Goal: a maximum zone-centre phonon frequency without LO shift of 340.8 cm⁻¹ for Y2CdS4 (spinel), within 1.0 cm⁻¹, by tuning the biaxial strain in the (001) plane. Calculations: r2SCAN in the unnamed plane-wave code. I can only run the calculations at -3, -1.5, 0, +1.5 and +3 %.

Run 1 at +3 %: 322.9 cm⁻¹. My starting point was already at the end of the range, and the result there was too low. That leaves only one direction to go, so the next run was 0 %, which gave 335.3 cm⁻¹.

Drawing a straight line through the last two points puts the target near -1.3 %. At -1.5 %, the nearest available, the result is 340.5 cm⁻¹. This is within tolerance, so the search ends after three runs.